Which share of In replaced by Sc sets the lattice parameter a of LaInO3 (Pnma) to a given value

Question: at what share of In replaced by Sc does the lattice parameter a of LaInO3 (Pnma) reach 5.90 Å, within 0.01 Å? I answered this with MACE-MPA-0+D3(BJ) calculations in MACE. There are no runs outside 0, 25, 50, 75 and 100 %, so intermediate settings cannot be checked.

The initial calculation at 0 % gives 5.98 Å. Too high at the extreme setting means the remaining settings are all on one side. The next run uses 50 % and returns 5.90 Å. That is within the tolerance of the target, so the search stops here after two runs.